**Finding the biaxial strain in the (001) plane at which Cu2ZnSnS4 (I-4) reaches a target volume per atom**

Calculations with MACE-MPA-0 in MACE are used to find the biaxial strain in the (001) plane at which the volume per atom of Cu2ZnSnS4 (I-4) equals 20.60 Å³ to within 0.02 Å³. Only the settings -1.6, -0.8, 0, +0.8 and +1.6 % were available for the runs.

The first run, at 0 %, gives 20.39 Å³.

It is known that stretching a crystal usually gives it more volume. With the present value too low, the next run therefore uses +1.6 %, which yields 20.60 Å³. This is within the tolerance, so the search ends here.